## A screen of films with (11-20) faces that contain iodine for a target ionisation energy

We searched 9 films with (11-20) faces that contain iodine for an ionisation energy of 5.34 eV (within 0.10 eV). The ionisation energy of each candidate was computed in turn with PBEsol in VASP 6.6.1. For reference, the table below lists the mean nearest-neighbour distance of each candidate, taken from earlier calculations.

| candidate | crystal structure | film | mean nearest-neighbour distance (Å) |
|---|---|---|---|
| SrEuAsI(11-20) | R3m | 4.5 Å | 2.94 |
| KIO3(11-20) | R3m | 6.2 Å | 2.00 |
| AgAuI2(11-20) | R3m | 4.6 Å | 2.67 |
| ZnCdAsI(11-20) | R3m | 8.9 Å | 2.49 |
| Ca2IN(11-20) | R-3m | 5.6 Å | 2.53 |
| BaSrI2F2(11-20) | R-3m | 4.3 Å | 2.81 |
| Zn2AsI(11-20) | P3m1 | 6.2 Å | 2.44 |
| AgBiPI(11-20) | R3m | 4.1 Å | 2.55 |
| SrZrPI(11-20) | R3m | 8.1 Å | 2.71 |

For films with (11-20) faces that contain iodine, earlier results indicate that the ionisation energy is mostly lower where the mean nearest-neighbour distance is larger. We rely on this when choosing candidates.

The first candidate is Ca2IN(11-20), with an ionisation energy of 3.20 eV. This is too low, so we turn to a crystal with a smaller mean nearest-neighbour distance: Zn2AsI(11-20), whose mean nearest-neighbour distance is 2.44 Å. It gives 5.35 eV. That result lies within the tolerance, which makes this crystal the one sought. The search took two runs in total.